# Number of layers as a route to a target minimum direct gap in GaS (P6_3/mmc)

The number of layers is varied until the minimum direct gap of GaS (P6_3/mmc) comes to 2.8 eV, within 0.1 eV. The runs use PBE+D3(BJ) in VASP. The available settings are 1, 2, 3 and 4 layers, and no others can be run.

The first setting is 4 layers, and it gives 1.9 eV. The first result, from a setting at the edge of the range, falls short of the target. What is left lies on one side of that setting. The run with 3 layers follows, and its result is 2.0 eV. The last step went the right way but not far enough. The next run, further on at 1 layer, gives 2.8 eV. That lies within the tolerance around the target of 2.8 eV. The search stops here.